## Tuning the mean nearest-neighbour distance of MgAg (CsCl type) through the pressure

The question addressed by these PBEsol calculations in GPAW 26.7.0 is at which pressure the mean nearest-neighbour distance of MgAg (CsCl type) equals 2.7326 Å, within a tolerance of 0.0070 Å. Runs can be performed at 0, 4, 8, 12 and 16 GPa, and at no settings in between.

Starting from 0 GPa, the first result is 2.8422 Å.

At this point the result is too high. It is known that pressure usually brings the atoms closer together. This points the search toward 4 GPa, where the value is 2.7964 Å.

A straight line through the last two runs reaches the target at about 9.6 GPa. The nearest available setting is 8 GPa, which gives 2.7593 Å.

From the last two runs, a linear estimate puts the target at about 10.9 GPa. The closest setting available is 12 GPa, and there the result is 2.7280 Å.

The value is close enough to the target, and the search ends after four runs.